At what strain along [11-20] under uniaxial stress does the volume per atom of Bi (R-3m) reach 36.639 Å³, within 0.009 Å³? Calculations with r2SCAN in VASP answer this. The choice of setting is limited to -1.5, -0.75, 0, +0.75 and +1.5 %.

We start at +1.5 % and get 36.783 Å³. So far the result is too high. We know that stretching a crystal usually gives it more volume. That points to 0 %, which gives 36.692 Å³. A straight line through the last two runs reaches the target near -0.87 %. The nearest available setting is -0.75 %, which gives 36.645 Å³. That is within the tolerance, so no further run is needed. Total: three runs.

Here are all the runs, in the order they were done.

| strain (%) | volume per atom (Å³) |
|---|---|
| 1.5 | 36.783 |
| 0 | 36.692 |
| -0.75 | 36.645 |